From a set of 9 crystals that contain bismuth, a crystal with a longitudinal speed of sound of 2.7 km/s, within 0.1 km/s, is to be found. For this, r2SCAN+rVV10 calculations in the unnamed plane-wave code are carried out on one candidate after another. The mean nearest-neighbour distance of each candidate is known from earlier calculations and is listed below.

```
candidate,structure,mean nearest-neighbour distance (Å)
Ca4Bi2O,I4/mmm,2.697
SrBiSbO6,P312,2.069
Bi5Sb3,R3m,3.002
SrBi2O6,P-31m,2.157
Al3In3Bi3As2P,Cm,2.534
AlInBiP,R3m,2.504
In2Ag3BiO6,C2/m,2.114
Al3In3Bi3AsP2,Cm,2.518
AlInBiAs,R3m,2.570
```

The choice of the next candidate is guided by earlier results for crystals that contain bismuth, in which a larger mean nearest-neighbour distance is mostly accompanied by a lower longitudinal speed of sound. For AlInBiAs, the first candidate, the result is 3.8 km/s. To bring the result down, a candidate with a larger mean nearest-neighbour distance is needed. The next calculation is for Bi5Sb3, with a mean nearest-neighbour distance of 3.002 Å, and gives 2.7 km/s. This lies within the tolerance, and the crystal is accordingly the one being looked for.